This search goes through 11 crystals of three elements to find one with a mean nearest-neighbour distance of 2.129 Å, within 0.040 Å. Candidates are calculated one by one with SCAN, using VASP.

The table below lists the mean atomic mass of each candidate, which is already known.

| candidate | mean atomic mass (u) |
|---|---|
| Ba3ZnO (Pm-3m) | 98.67 |
| La3InN (Pm-3m) | 109.11 |
| LiTaO3 (R3c) | 47.18 |
| Rb2PtF6 (P-3m1) | 53.33 |
| AlTlBi2 (P4/mmm) | 162.33 |
| GaAlAs2 (P4/mmm) | 61.64 |
| InBN2 (R3m) | 38.41 |
| Al2InSb3 (I-4m2) | 89.01 |
| LiZnN (half-Heusler) | 28.78 |
| CsHgCl3 (cubic perovskite) | 87.97 |
| CuScO2 (P4/mmm) | 35.12 |

The choice is guided by earlier results for crystals of three elements. In these, the crystals with a higher mean atomic mass mostly also have a larger mean nearest-neighbour distance.

Candidate 1 is InBN2, with a calculated mean nearest-neighbour distance of 1.701 Å. Too low. Following the rule of thumb, we pick GaAlAs2, with a higher mean atomic mass of 61.64 u. The result is 2.643 Å. Linear estimate: a mean atomic mass of about 48.96 u. Nearest candidate left: LiTaO3, with 47.18 u. Result: 1.925 Å. Linear estimate from the last two results: mean atomic mass about 51.29 u. The nearest remaining candidate, Rb2PtF6 at 53.33 u, gives 2.162 Å. So the answer is Rb2PtF6, with 2.162 Å, found after four runs.